### Finding the strain along [100] under uniaxial stress at which LaYAl2O6 (I-42m) reaches a target density

At which strain along [100] under uniaxial stress does the density of LaYAl2O6 (I-42m) reach 5.893 g/cm³, within 0.005 g/cm³? Calculations with PET-OMat-S in UPET 0.3.1 answer this. Calculations can be done at -1.6, -0.8, 0, +0.8 and +1.6 % and at no other setting.

The search begins at −0.8 %, with a result of 5.865 g/cm³. It is known that stretching a crystal usually lowers its density. With the current value too low, the search continues at −1.6 %, which yields 5.890 g/cm³. This is within the tolerance, and the search ends.